# Pressure needed for a target lattice parameter c of SiGeO4 (P6_3)

For SiGeO4 (P6_3), the lattice parameter c depends on the pressure. Runs with r2SCAN in VASP find the pressure that gives 8.8853 Å, within 0.0080 Å. Calculations can be done at 0, 3, 6, 9 and 12 GPa and at no other setting.

First run at 12 GPa. Result: 8.7319 Å. The value is too low. We know that pressure usually shortens the lattice parameters. So we move to 6 GPa. The result is 8.8112 Å. Drawing a straight line through the last two results points to about 0.4 GPa. The next run is at 0 GPa, the nearest possible. It gives 8.8819 Å. This is within the tolerance. The search ends.